The biaxial strain in the (100) plane at which the minimum direct gap of CaHfO3 (Pnma) equals 4.40 eV within 0.01 eV is sought. Calculations are carried out with LDA in VASP. Runs are restricted to the settings 0, +0.5, +1 and +1.5 %.

A first calculation at 0 % yields 4.46 eV. Because the first run was placed at the end of the available range and its value was too high, the search is restricted to the settings on one side. The next run uses +1 %, and 4.42 eV is obtained. A straight line through the last two runs reaches the target at about +1.50 %. The nearest available setting, +1.5 %, is used next and gives 4.37 eV. Neither +1 % nor +1.5 % gives a result within the tolerance, although the target of 4.40 eV lies between their results and no setting exists between them. The nearest result is 4.42 eV, obtained for +1 %. By straight-line interpolation, the target would be reached at about +1.20 %.